The task is to find the biaxial strain in the (100) plane at which the strain normal to the plane of ZnAgPt2 (Pmmm) reaches -1.804 %, within 0.200 %. This is determined by calculations with r2SCAN in the unnamed plane-wave code. Only the settings -2, -1, +1 and +2 % can be run.

The search starts at -1 %, with a result of 1.035 %. The current result is too high. Since a crystal that is stretched in a plane usually gets thinner across it, the next run uses +1 %, on the side this indicates. It gives -0.924 %.

A linear estimate from the last two points puts the target near +1.9 %. The run at +2 %, the closest available setting, gives -1.726 %. This is within the tolerance, and the search ends.